Which of 12 crystals of three elements has a minimum direct gap of 4.63 eV, within 0.20 eV? The minimum direct gap is calculated for one candidate at a time with PBE0 in VASP. All structures used here were relaxed beforehand with r2SCAN.

The table below lists the known mean atomic mass of every candidate.

| candidate | structure | mean atomic mass (u) |
|---|---|---|
| Ti2Bi2O7 | Fd-3m | 56.9 |
| CaSnO3 | cubic perovskite | 41.4 |
| AlIn5As6 | Cm | 87.6 |
| W3MoO12 | I4mm | 52.5 |
| Al7As6P | R3 | 47.8 |
| Ga2AsP | P-4m2 | 61.3 |
| Hf3TiO8 | P-43m | 59.3 |
| HfTiO4 | P2_1 | 48.4 |
| ScAl3O6 | Cm | 22.2 |
| Ga7As6P | R3 | 69.2 |
| KMgBi | P4/nmm | 90.8 |
| Sc2CdS4 | I-4 | 47.2 |

For crystals of three elements, earlier results indicate that the minimum direct gap is mostly smaller when the mean atomic mass is higher. The search makes use of this.

A first calculation for Al7As6P yields 3.43 eV. The result lies below the target. Moving to a lower mean atomic mass, we calculate CaSnO3 (mean atomic mass 41.4 u) and find 5.31 eV. A linear estimate from the last two results places the target near a mean atomic mass of 43.7 u. The closest remaining candidate is Sc2CdS4 (47.2 u), which yields 4.59 eV. With this result, the crystal sought has been found, after three runs in total.